We have 13 crystals that contain chromium. We want one with a formation energy of −0.5827 eV/atom, give or take 0.0400 eV/atom. Each candidate is calculated separately with PBEsol in GPAW 26.7.0.

We do know the mean atomic mass of every candidate. The table lists it:

```
candidate   structure  mean atomic mass (u)
Cr3WSb4          P2/m                   103
VCrMo2N4        P-6m2                    44
CrPtO2           R-3m                    70
TaCr             Cmmm                   116
MnCrTe2          Pmma                    91
NbCrCN         P4/mmm                    43
CrMoSi2S2        P2/m                    45
ZnCrTe2          Pmmm                    93
TaCrN2           I4mm                    65
CrHSe2           Cmcm                    53
Cr2CuTe2S2         Cm                    70
TiCrCN           Pmmm                    31
Cr3Ge           Pm-3n                    57
```

Earlier results for crystals that contain chromium show a trend. Those with a higher mean atomic mass mostly have a higher formation energy. We use this to guide the choice.

1. We calculate Cr3WSb4 first and get 0.2681 eV/atom.
2. That is too high. So we want a crystal whose mean atomic mass is lower. We take CrHSe2, with a mean atomic mass of 53 u. It gives −0.2627 eV/atom.
3. The result is too high, so the next mean atomic mass should be lower. TiCrCN has 31 u. It gives −0.7838 eV/atom.
4. Draw a straight line through the last two results. It puts the target at a mean atomic mass of about 39 u. Of the crystals left, NbCrCN comes nearest, at 43 u. It gives −0.5545 eV/atom.

This is close enough to −0.5827 eV/atom. So this crystal is the one we wanted.